# The band gap of BN (P6_3/mmc) as a function of biaxial strain in the (0001) plane

At which biaxial strain in the (0001) plane does the band gap of BN (P6_3/mmc) come to 3.37 eV, within 0.01 eV? I answered this with non-SCC DFTB+LJ calculations in DFTB+ 25.1. All structures come from an earlier relaxation with rev-vdW-DF2, and I used them as they were. Runs can be done at -1.5, 0, +1.5 and +3 % and at no other setting.

At 0 %, the first run gave 3.40 eV. The value is too high, and one run alone does not show the direction. A second run at -1.5 % gave 3.44 eV.

A linear estimate from the last two runs points to about +1.1 %. I used +1.5 %, the closest available setting, and it gave 3.37 eV. Since this lies within the tolerance, no further runs were needed. The search took three runs in total.